**Search over strain along [100] under uniaxial stress for a target uniaxial stress of GaCuSe2 (I-42d)**

For GaCuSe2 (I-42d), the strain along [100] under uniaxial stress is varied until the uniaxial stress comes to -0.879 GPa, within 0.090 GPa. The calculations use PBEsol in the unnamed code. Calculations are limited to -1.6, -0.8, +0.8 and +1.6 %.

Run 1, at +0.8 %: 0.432 GPa.

More stretching needs more tensile stress. With the value too high, -0.8 % is the next setting, and it yields -0.421 GPa.

From the last two runs, a linear estimate gives roughly -1.66 %. The closest setting that can be used is -1.6 %. It yields -0.831 GPa.

This is within the tolerance, and the search ends after three runs.